### Selecting among crystals of three elements by band gap

Using SCAN in GPAW, we calculate the band gap of 9 crystals of three elements one by one until a value of 0.482 eV, within 0.090 eV, is found. Prior to these calculations, the structures were relaxed with r2SCAN+rVV10.

The table below gives the known mean atomic mass for every candidate.

```json
[
  {"candidate": "Ge2PbC", "structure": "P3m1", "mean atomic mass (u)": 91},
  {"candidate": "AlB2N3", "structure": "C2/m", "mean atomic mass (u)": 15},
  {"candidate": "GeSnS2", "structure": "P4mm", "mean atomic mass (u)": 64},
  {"candidate": "MgSn5O6", "structure": "P4mm", "mean atomic mass (u)": 59},
  {"candidate": "SnPb3O6", "structure": "R3", "mean atomic mass (u)": 84},
  {"candidate": "GeSnO2", "structure": "P4mm", "mean atomic mass (u)": 56},
  {"candidate": "Si3SnO6", "structure": "R3", "mean atomic mass (u)": 30},
  {"candidate": "Ga2Ge2S5", "structure": "P-3m1", "mean atomic mass (u)": 49},
  {"candidate": "CdPbSe2", "structure": "P4mm", "mean atomic mass (u)": 119}
]
```

Earlier results for crystals of three elements link a higher mean atomic mass to a smaller band gap in most cases, and the candidates are chosen accordingly. We start with Si3SnO6, which gives 1.833 eV. To lower the result, we select GeSnS2, with a higher mean atomic mass of 64 u. Its value is 0.374 eV. A straight line through the last two results puts the target at a mean atomic mass of about 61 u. Of the remaining candidates, MgSn5O6 comes nearest (59 u), and it gives 0.534 eV. With a result matching 0.482 eV, this crystal is the one sought, identified after three runs.